Finding the strain along [001] under uniaxial stress that gives CsCaBr3 (cubic perovskite) a target mean nearest-neighbour distance

This search asks which strain along [001] under uniaxial stress gives CsCaBr3 (cubic perovskite) a mean nearest-neighbour distance of 3.049 Å, within 0.001 Å. The calculations are done with PBEsol in VASP 6.6.1. Runs can be done at -0.5, 0, +0.5 and +1 %, but not at any setting in between or beyond.

We start at 0 % and get 3.056 Å. So far the value is too high. Since stretching a crystal usually moves its atoms apart, the next setting to try is -0.5 %, which gives 3.050 Å. That falls close enough to 3.049 Å, and the search is done.